Which shear strain between [11-20] and [0001] gives ScB2 (P6/mmm) the wanted mean nearest-neighbour distance

The target is a mean nearest-neighbour distance of 2.030 Å for ScB2 (P6/mmm), within 0.001 Å, and the setting to find is the shear strain between [11-20] and [0001]. The runs used PBEsol in VASP. The available settings for runs are 0, +1.5, +3 and +4.5 %, and no others.

I started at 0 %, which gives 2.041 Å.

With the first run at the limit of the range giving a value that was too high, every remaining setting lies on one side of it. Next in line was +1.5 %, which gave 2.036 Å.

The linear estimate from the last two runs is about +3.3 %. The closest setting available is +3 %, giving 2.030 Å.

This meets the target of 2.030 Å within the tolerance, and the search stops after three runs.